The question addressed is which of 11 films with (100) faces reaches a density of states near the Fermi level of 0.58 states/eV per atom, within 0.03 states/eV per atom. The density of states near the Fermi level is obtained candidate by candidate from PBE calculations in Quantum ESPRESSO 7.5. The table below lists the mean nearest-neighbour distance of the candidates, taken from earlier calculations.

\begin{tabular}{lrrr}
\hline
candidate & crystal structure & film & mean nearest-neighbour distance (Å) \\
\hline
SrHfRu2Ge2(100) & Pmn2\_1 & 8.8 Å & 2.55 \\
Hf4N3(100) & I4/mmm & 11.3 Å & 2.22 \\
LaRh2As2(100) & P4/nmm & 4.3 Å & 2.55 \\
MoP2(100) & C2/m & 11.1 Å & 2.41 \\
CaCu2Si2(100) & I4/mmm & 4.1 Å & 2.46 \\
BaCoNiAs2(100) & I-4m2 & 8.1 Å & 2.51 \\
Fe2CoNi(100) & I4/mmm & 5.5 Å & 2.47 \\
HfNi2Si2(100) & I4/mmm & 3.8 Å & 2.33 \\
NiPd(100) & C2/m & 17.4 Å & 2.54 \\
VWMoSi2Ge(100) & – & 8 Å, V at the surface & 2.60 \\
Sr2CuO3(100) & Immm & 7.1 Å & 2.08 \\
\hline
\end{tabular}

In earlier results for films with (100) faces, the crystals with a larger mean nearest-neighbour distance mostly also have a higher density of states near the Fermi level. The search makes use of this.

The first candidate is VWMoSi2Ge(100), with a calculated density of states near the Fermi level of 0.78 states/eV per atom.

As the result exceeds the target, the next candidate should have a smaller mean nearest-neighbour distance. NiPd(100), at 2.54 Å, is chosen and yields 1.63 states/eV per atom.

For NiPd(100) the result departs from the target rather than approaching it. The mean nearest-neighbour distance therefore cannot be the sole guide, and further candidates are examined. Since the result is too high, the search moves to a smaller mean nearest-neighbour distance. The candidate Sr2CuO3(100), whose mean nearest-neighbour distance is 2.08 Å, gives 0.25 states/eV per atom.

Drawing a straight line through the two most recent results, one expects the target at a mean nearest-neighbour distance of roughly 2.19 Å. Among those left, Hf4N3(100) (2.22 Å) is nearest, and its result is 0.49 states/eV per atom.

The last two results, joined by a straight line, point to a mean nearest-neighbour distance of about 2.27 Å. Calculation for the nearest remaining candidate, HfNi2Si2(100) with 2.33 Å, returns 0.56 states/eV per atom.

Accordingly, this is the crystal sought, and the search is concluded.